Which of the crystals that contain nitrogen has the mean nearest-neighbour distance I need

Goal: find which of 9 crystals that contain nitrogen comes to a mean nearest-neighbour distance of 2.07 Å, within 0.01 Å. I ran RPBE in Quantum ESPRESSO 7.5, one candidate after another.

This table gives the mean atomic mass of each candidate, known before the search.

```
candidate,mean atomic mass (u)
ScAlN2 (R-3m),25
MoN (WC type),55
Ga4PN3 (P-43m),44
ZrHfN2 (P4/mmm),74
ScInN2 (P4/mmm),47
VN (rock salt),32
HfN (rock salt),96
InAlN2 (P3m1),42
HfWN2 (P-6m2),98
```

Among crystals that contain nitrogen, a higher mean atomic mass has mostly gone with a larger mean nearest-neighbour distance in earlier results, so I let that guide which candidate to try.

For ZrHfN2, the first one I calculated, the mean nearest-neighbour distance is 2.29 Å. To bring the value down I chose VN, with a lower mean atomic mass (32 u). It gives 2.07 Å. This crystal is the match, and the search is finished after two runs.